Among 12 crystals that contain magnesium, one with a transverse speed of sound of 4.735 km/s within 0.100 km/s is sought. Candidates are calculated one after the other with r2SCAN+rVV10 using the unnamed plane-wave code.

Previous calculations have established the mean nearest-neighbour distance of each candidate. The table below presents these values.

```json
[
  {"candidate": "MgZnCd2O4", "structure": "Amm2", "mean nearest-neighbour distance (Å)": 2.0090},
  {"candidate": "MgSiP2", "structure": "I-42d", "mean nearest-neighbour distance (Å)": 2.3218},
  {"candidate": "MgSiO3", "structure": "R3c", "mean nearest-neighbour distance (Å)": 1.8015},
  {"candidate": "MgSiAsP", "structure": "I2_12_12_1", "mean nearest-neighbour distance (Å)": 2.3542},
  {"candidate": "MgZnCd2S2O2", "structure": "Amm2", "mean nearest-neighbour distance (Å)": 2.1136},
  {"candidate": "MgGeO3", "structure": "R-3", "mean nearest-neighbour distance (Å)": 1.8904},
  {"candidate": "MgHfAl2O6", "structure": "P4/mmm", "mean nearest-neighbour distance (Å)": 1.9437},
  {"candidate": "MgCoO3", "structure": "R-3", "mean nearest-neighbour distance (Å)": 1.8825},
  {"candidate": "MgPbO3", "structure": "R3c", "mean nearest-neighbour distance (Å)": 2.0631},
  {"candidate": "MgSiAs2", "structure": "I-42d", "mean nearest-neighbour distance (Å)": 2.4178},
  {"candidate": "MgHf2ZnO6", "structure": "R3", "mean nearest-neighbour distance (Å)": 2.0283},
  {"candidate": "Mg3Cd", "structure": "Cu3Au type", "mean nearest-neighbour distance (Å)": 3.1135}
]
```

For crystals that contain magnesium, previous results suggest that the mean nearest-neighbour distance and the transverse speed of sound tend to move in opposite directions: those with a larger mean nearest-neighbour distance mostly have a lower transverse speed of sound. This serves as a guide in the present search.

Starting with MgPbO3, the calculated transverse speed of sound is 3.089 km/s.

This value is too low, so a crystal with a smaller mean nearest-neighbour distance is considered next: MgSiO3, whose mean nearest-neighbour distance is 1.8015 Å. It gives 6.283 km/s.

A linear estimate from the last two results puts the target near a mean nearest-neighbour distance of 1.9283 Å. The closest remaining candidate is MgHfAl2O6 (1.9437 Å), which yields 4.617 km/s.

Drawing a straight line through the two most recent results, the target corresponds to a mean nearest-neighbour distance of roughly 1.9336 Å. Among the candidates left, MgGeO3, with 1.8904 Å, lies closest, and its calculation gives 4.688 km/s.

As this value is within the tolerance of the target, the search is concluded, and this crystal is the one sought.